This entry records a search among 10 crystals of two elements for one with a density of 14.6 g/cm³, within 0.4 g/cm³. Candidates are calculated one after another with RPBE+SOC, using VASP 6.6.1. Each candidate's mean atomic mass is available beforehand and is given in the table.

| candidate | mean atomic mass (u) |
|---|---|
| NbN (WC type) | 53.5 |
| TiAl3 (P4/mmm) | 32.2 |
| VN (WC type) | 32.5 |
| TaN (WC type) | 97.5 |
| Al3Ag (P4/mmm) | 47.2 |
| GaP (zinc blende) | 50.3 |
| GaN (zinc blende) | 41.9 |
| WN (WC type) | 98.9 |
| HfC (rock salt) | 95.3 |
| NbC (rock salt) | 52.5 |

The choice is guided by earlier results for crystals of two elements: in these, the density is mostly higher where the mean atomic mass is higher. GaP is tried first and gives 3.9 g/cm³. The result falls short of the target, so a crystal with a higher mean atomic mass is needed. WN, with 98.9 u, gives 15.6 g/cm³. On a linear estimate, the target corresponds to a mean atomic mass near 94.7 u. Among the remaining crystals HfC is closest, at 95.3 u, and its result is 12.4 g/cm³. As the result is too low, the search moves to a higher mean atomic mass, choosing TaN (97.5 u). This gives 14.6 g/cm³. This is the crystal being sought, so the search ends here.